### Setting the volume per atom of YPt3 (Cu3Au type) by biaxial strain in the (001) plane

For YPt3 (Cu3Au type), I searched for the biaxial strain in the (001) plane that gives a volume per atom of 16.90 Å³, within 0.02 Å³. The runs used PBEsol in VASP 6.6.1. At the moment the only settings I can compute are -1, 0, +1 and +2 %.

At 0 %, the first result is 16.74 Å³. The current value is too low. The relevant fact here is that stretching a crystal usually gives it more volume. Following it, the next setting is +2 %. That run gives 17.04 Å³.

The linear estimate from the last two runs is about +1.1 %. I used +1 %, the closest setting, and got 16.89 Å³. This one is within the tolerance. The search is finished.